Using VASP with r2SCAN, candidates from 9 films that contain indium are calculated one by one until the surface energy matches 2.855 J/m² within 0.007 J/m².

The table below lists the mean nearest-neighbour distance of every candidate, taken from earlier calculations.

| candidate | crystal structure | film | mean nearest-neighbour distance (Å) |
|---|---|---|---|
| Al2GaInSb4(010) | Cm | 4.4 Å | 2.64 |
| Al2InAs3(11-20) | P3m1 | 4.1 Å | 2.43 |
| Sc5InN6(100) | C2/m | 9.6 Å | 2.12 |
| AlInAs2(11-20) | P3m1 | 16.6 Å | 2.49 |
| InSb(110) | zinc blende | 11.5 Å | 2.83 |
| InAs(001) | Pa-3 | 3.7 Å | 2.59 |
| AlIn2Sb3(010) | Imm2 | 6.8 Å | 2.75 |
| GaIn2SbAs2(010) | Imm2 | 6.4 Å | 2.57 |
| GaInAs2(11-20) | R3m | 4.2 Å | 2.45 |

For films that contain indium, the mean nearest-neighbour distance and the surface energy mostly move in opposite directions in earlier results, with a larger mean nearest-neighbour distance going with a lower surface energy. The choice below follows this.

The first candidate is Al2GaInSb4(010), with a surface energy of 0.465 J/m². With the value below the target, Al2InAs3(11-20) is chosen for its smaller mean nearest-neighbour distance of 2.43 Å. It yields 0.583 J/m². The result is too low, so the search moves to a smaller mean nearest-neighbour distance. For Sc5InN6(100), with 2.12 Å, the value is 2.859 J/m². That is within the tolerance, so this crystal is the answer, found after three runs.